The aim of this numerical experiment is to find the pressure at which the density of states near the Fermi level of NbBi2O6 (Pbca) reaches 0.376 states/eV per atom, within 0.003 states/eV per atom, using PBEsol calculations in the unnamed code. The setup permits computations at 0, 5, 10 and 20 GPa, and no further settings are included in the series.

We begin at 0 GPa, where the calculation yields 0.426 states/eV per atom. The extreme setting used in the first run produced a value that was too high, which leaves only one side of the range open. The run with 10 GPa follows and gives 0.366 states/eV per atom. The target is enclosed by the values at 0 GPa and 10 GPa. A run at the intermediate setting 5 GPa gives 0.382 states/eV per atom. Between the neighbouring settings 5 GPa and 10 GPa the result passes the target of 0.376 states/eV per atom, but neither lies within the tolerance, so no setting is found. The nearest is 5 GPa, which gives 0.382 states/eV per atom. A linear interpolation between the two results reaches the target at roughly 6.9 GPa.